This section describes a search for the share of P replaced by Ge that brings the lattice parameter c of RuP2 (Pnnm) to 2.9107 Å, within a tolerance of 0.0007 Å. All runs used r2SCAN in VASP. Only the settings 0, 6.25, 12.5 and 25 % are accessible in these calculations.

A first run at 0 % gives 2.8973 Å. Because the first run was made at an extreme setting and its value came out too low, the search can move in one direction only. With 12.5 %, the result is 2.9022 Å.

Moving in the same direction, but further, to 25 %, gives 2.9110 Å. The result falls within the tolerance, which completes the search after three runs.